We want the electron affinity of MgBeO2 (P3m1) to be 1.53 eV, give or take 0.01 eV. The setting we change is the thickness of a film with (11-20) faces. Each run is an HSE06@PBE calculation in GPAW 26.7.0. The geometry of each crystal was relaxed earlier, using PBEsol. Pick from 4.5, 7.5, 10.5 and 13.5 Å. Those are the only settings we can run.

Our first setting is 4.5 Å. It gives 1.88 eV. The first run sat at one end of the settings, and the value was too high. There is nowhere to go but the other way. So the next run uses 7.5 Å, which gives 1.64 eV. Good direction, but we need more. At 10.5 Å the result is 1.56 eV. That step went the right way, but not far enough. The next run is at 13.5 Å, further on. It gives 1.53 eV. That is within the tolerance, so the search stops here.